A target electron affinity among films with (001) faces that contain oxygen

The goal is to find, among 10 films with (001) faces that contain oxygen, one with an electron affinity of 2.997 eV to within 0.090 eV. We compute the electron affinity candidate by candidate, using HSE06 in VASP 6.6.1. One thing to keep in mind is that the structures were relaxed beforehand with a different method, PBEsol.

From earlier calculations we already know the band gap of each candidate:

| candidate | crystal structure | film | band gap (eV) |
|---|---|---|---|
| SiGeO4(001) | P-42_1m | 16.7 Å | 2.762 |
| Ti2SeO3(001) | – | 9 Å, Se at the surface | 2.725 |
| LiGaO2(001) | I4_1/amd | 10.7 Å | 3.246 |
| Ge3Sn3Se4O8(001) | – | 8 Å, Se at the surface | 0.764 |
| HfNb2O6(001) | P4_2/mnm | 4.5 Å | 2.990 |
| Ti3SeO5(001) | – | 14 Å, Se at the surface | 2.640 |
| TiO2(001) | – | 9 Å, O at the surface | 4.170 |
| HfTiO4(001) | C2/m | 12.9 Å | 4.814 |
| RbTcO4(001) | I4_1/a | 13.1 Å | 4.902 |
| Ca2MgO3(001) | – | 14 Å, Mg at the surface | 4.372 |

We can lean on earlier results here. For films with (001) faces that contain oxygen, a larger band gap mostly comes with a smaller electron affinity.

First up is Ge3Sn3Se4O8(001), at 5.136 eV.

That is too high, so a crystal with a larger band gap comes next: LiGaO2(001), with a band gap of 3.246 eV. It gives 3.504 eV.

Taking a straight line through the last two results, the target lands at a band gap near 4.017 eV, so we try TiO2(001), at 4.170 eV, and get 3.450 eV.

The result exceeds the target, and the search turns to a larger band gap. The choice is HfTiO4(001), at 4.814 eV, which yields 2.960 eV.

This is the crystal that meets 2.997 eV, and we stop.